At which biaxial strain in the (010) plane does the volume per atom of VW2CN2 (Cm) come to 9.43 Å³ within 0.04 Å³? This was determined from a series of PBE calculations performed with CP2K 2026.2. Runs are available at -3, -1.5, 0, +1.5 and +3 % and at no other settings.

A calculation at 0 % gives a value of 9.82 Å³.

Given that stretching a crystal usually gives it more volume, and that the value found so far is too high, the search continues at −3 %. The result there is 9.40 Å³.

This lies within the tolerance, and the search ends here.

Interpolated between the calculated settings, the exact value 9.43 Å³ lies at approximately −2.79 %.